# Finding the biaxial strain in the (001) plane for a set mean nearest-neighbour distance in AlGa3As2N2 (Cmm2)

This entry finds the biaxial strain in the (001) plane at which the mean nearest-neighbour distance of AlGa3As2N2 (Cmm2) reaches 2.0866 Å, within 0.0010 Å. Calculations with PBEsol in VASP supply each value. Only the settings -2, -1, 0, +1 and +2 % are available for this search.

At −1 %, the first calculation gives 2.0935 Å. The current value is too high. It is known that stretching a crystal usually moves its atoms apart. This points the search to −2 %, and the run there gives 2.0861 Å. This meets the target of 2.0866 Å within the tolerance, so no further run follows. The runs, interpolated, reach exactly 2.0866 Å at about −1.93 %.